## Crystals that contain gallium: matching a target effective electron mass

Among 10 crystals that contain gallium, one with an effective electron mass of 0.32 mₑ is sought. The tolerance is 0.02 mₑ. Candidates are calculated one after the other with LDA in SIESTA.

The minimum direct gap of every candidate is known from earlier calculations. It is listed below.

\begin{tabular}{lrr}
\hline
candidate & structure & minimum direct gap (eV) \\
\hline
LiGaS2 & P3m1 & 0.645 \\
Al3GaSb3As & Cm & 0.470 \\
Li2Ga2TeS3 & C2 & 2.507 \\
Al2GaInS6 & P-3m1 & 0.952 \\
Al2GaN3 & I-4m2 & 3.588 \\
Ga2In3P5 & I-4m2 & 0.969 \\
AlGa2SbAs2 & I-4m2 & 0.337 \\
Y2AlGa2InN6 & P1 & 2.545 \\
AlGaInAs3 & P3m1 & 0.308 \\
GaAlN2 & Cm & 3.240 \\
\hline
\end{tabular}

The candidates are crystals that contain gallium. For such crystals that contain gallium, earlier results link a larger minimum direct gap with a larger effective electron mass in most cases. The choice relies on this link.

1. The search starts with LiGaS2. The result is 0.18 mₑ.
2. Too low. The next pick is Li2Ga2TeS3, whose minimum direct gap is larger, at 2.507 eV. The result is 0.32 mₑ.

That is the crystal looked for. No further candidates are needed.